Finding the pressure that gives Al2O3 (R-3c) a chosen minimum direct gap

I tried to determine the pressure at which Al2O3 (R-3c) reaches a minimum direct gap of 6.450 eV, allowing a deviation of 0.020 eV. All runs were done with LDA in FLEUR. For the geometry of each crystal I used structures relaxed earlier with PBEsol. Only 0, 2, 4 and 8 GPa could be used as settings in my runs.

For a starting point I chose 0 GPa. This gave 6.066 eV. I began with the extreme setting, but the value it gave was too low. All remaining settings lay on one side of it. With 4 GPa I obtained 6.258 eV. A straight line through the last two runs reaches the target at about 8.0 GPa. The nearest setting I could use was 8 GPa, and it gave 6.441 eV. Since this lies within the tolerance, I took it as the final result and stopped.